The change in volume per atom of Si3N4 (Fd-3m) was calculated with SIESTA 5.4.2 at the RPBE level for several values of the pressure, until a value of −2.095 % was reached within 0.080 %. The search is limited to the values 1.5, 3, 4.5 and 6 GPa, at which calculations can be performed.

A value of −1.580 % resulted from the initial run at 4.5 GPa. The first result is above the target, so a second point at 6 GPa was calculated to find the direction of change. A value of −2.087 % was obtained. This result agrees with the target within the tolerance, so that no further runs were required.